Among 13 crystals that contain germanium, we look for a Debye temperature of 606.0 K, with a tolerance of 10.0 K. The Debye temperature is calculated with PET-OMAD-S in UPET, one crystal after another. Each candidate's mean atomic mass is available in advance, as listed below.

| candidate | structure | mean atomic mass (u) |
|---|---|---|
| MgGeN2 | I-42d | 31.24 |
| Si2Ge2SnC | I-4m2 | 55.36 |
| W3GeO8 | Immm | 62.68 |
| SiGe2Pb | Cm | 95.14 |
| Zn2GeSnP4 | I-4 | 55.75 |
| HfTi3Si2Ge2 | Pm | 65.44 |
| MgGeAsP | I2_12_12_1 | 50.71 |
| Zr4Ag4Si5Ge3 | I-42m | 72.17 |
| SiGe2Pb | P-4m2 | 95.14 |
| ZnGeP2 | I-42d | 49.99 |
| W2Si3Ge | Cm | 87.43 |
| WGeO4 | I4_1md | 53.41 |
| SrAg2Ge2 | I4/mmm | 89.72 |

For crystals that contain germanium, earlier results suggest that as the mean atomic mass rises, the Debye temperature tends to fall. That helps in choosing which candidate to try.

The search begins with SiGe2Pb (P-4m2). Its calculated Debye temperature is 225.3 K.

That falls short. A crystal with a lower mean atomic mass is next, namely MgGeN2 at 31.24 u, giving 608.4 K.

This is the crystal we were after, which ends the search after two runs.